Matching a target shear modulus within crystals that contain strontium

I search 15 crystals that contain strontium for a shear modulus of 57.02 GPa, within 4.00 GPa, calculating each candidate in turn with SevenNet-l3i5 in SevenNet 0.13.0.

The mean nearest-neighbour distance of each candidate is known from earlier calculations and is listed below.

```
candidate       structure  mean nearest-neighbour distance (Å)
Sr3FeWO7             I4mm                                 2.12
BaNa4SrCd2Sb4          Pm                                 3.13
Sr3ZrNb2O9          P-3m1                                 2.22
SrCaHf2O6            Amm2                                 2.16
BaSr2CdFe2O6           Cm                                 2.20
BaSrRu2O6            Amm2                                 2.14
Sr2ZrSnO6          P4/mmm                                 2.23
Ba2SrHf3O9         P4/mmm                                 2.26
SrCa3          Cu3Au type                                 4.00
Sr2NbAlO6          P4/mmm                                 2.10
Sr4CaO5              I4/m                                 2.52
BaSr3Cl4F4           I4mm                                 2.74
Sr4Li4AlSn3          P3m1                                 3.11
Sr2NiCuAs2          P-6m2                                 2.70
Sr3Si2P4             C2/c                                 2.52
```

Earlier results for crystals that contain strontium show that those with a larger mean nearest-neighbour distance mostly have a smaller value of shear modulus. I use this to choose the next candidate.

1. For SrCa3, the first candidate, the shear modulus comes out as 6.58 GPa.
2. The result is below the target. Next is BaNa4SrCd2Sb4, with a smaller mean nearest-neighbour distance of 3.13 Å, which gives 6.50 GPa.
3. The rule of thumb fails for BaNa4SrCd2Sb4: its result is further from the target. So the mean nearest-neighbour distance does not settle it, and I keep searching. As the value was too low, Ba2SrHf3O9 was taken next because of its smaller mean nearest-neighbour distance of 2.26 Å. A value of 96.99 GPa was obtained.
4. A linear estimate from the last two results gives a mean nearest-neighbour distance of roughly 2.64 Å. The closest remaining candidate is Sr2NiCuAs2 (2.70 Å), which yields 29.56 GPa.
5. That is too low, so I take a crystal with a smaller mean nearest-neighbour distance next: Sr4CaO5, whose mean nearest-neighbour distance is 2.52 Å. It gives 56.57 GPa.

With this crystal the search is complete after five runs.